This search concerned the pressure needed for YNiSb (half-Heusler) to reach a lattice thermal conductivity at 300 K of 7.4 W/(m K), within 0.1 W/(m K). The lattice thermal conductivity at 300 K was calculated with PET-MAD-S 1.6, using UPET. Runs were possible at 0, 1, 2 and 3 GPa and at no intermediate or further settings.

A first run was made at 0 GPa and gave 6.8 W/(m K).

At the outermost setting the value was too low. This left the settings on one side only, and of these 1 GPa was taken next. It gave 7.5 W/(m K).

This met the target within the tolerance, which concluded the search.